### Target mean nearest-neighbour distance of Al4Ni3Pt (P4/mmm): search over shear strain between [001] and [110]

At which shear strain between [001] and [110] does the mean nearest-neighbour distance of Al4Ni3Pt (P4/mmm) reach 2.44 Å, within 0.01 Å? This is determined by calculations with r2SCAN in VASP. No settings other than 0, +1.8, +3.6 and +5.4 % were considered in the calculations.

The first run, at 0 %, gives 2.51 Å. A value that was too high was obtained in the first run, which used one of the two extreme settings. The remaining candidates all lay on one side, and +1.8 % was taken next. The result was 2.48 Å. By a linear estimate from the last two runs, the target lies at about +4.2 %. The run is made at the nearest available setting, +3.6 %, and gives 2.46 Å. The target is estimated at about +5.4 % by a straight line through the two latest runs. The nearest setting that can be used is +5.4 %, and it gives 2.44 Å. The deviation from the target is within the tolerance. The search was therefore closed.